We sought, among 12 crystals that contain magnesium, a crystal with a shear modulus of 78.63 GPa to within 3.00 GPa. Candidates were calculated one after another with PBEsol using the unnamed code. The formation energy of each candidate, known from earlier calculations, is listed in the following table.

| candidate | structure | formation energy (eV/atom) |
|---|---|---|
| MgZnCd2Se4 | Amm2 | -0.743 |
| Mg2GeSnP4 | I-4 | -0.293 |
| MgSc3O | Pm-3m | -1.297 |
| MgSc2HfO6 | R3 | -3.396 |
| MgZnCd2O4 | P-4m2 | -1.511 |
| SrMgGe | P-6m2 | -0.414 |
| Li4MgZnSiGeO8 | Pm | -2.280 |
| MgSiSbAs | I2_12_12_1 | -0.133 |
| Mg2Be9Ga | P-62m | 0.352 |
| Mg4VO5 | I4/m | -2.512 |
| MgVO2 | C2/m | -2.211 |
| MgTeH2O5 | C2/c | -1.381 |

Earlier results for crystals that contain magnesium show that those with a higher formation energy mostly have a lower shear modulus. This trend was used to guide the choice among the candidates. The search started with Li4MgZnSiGeO8, whose shear modulus comes out as 45.74 GPa. To raise the result, we selected a crystal with a lower formation energy: MgSc2HfO6, at -3.396 eV/atom. Its calculation yields 80.42 GPa. This agrees with the target of 78.63 GPa within the tolerance, so this crystal is the one sought, identified after two runs.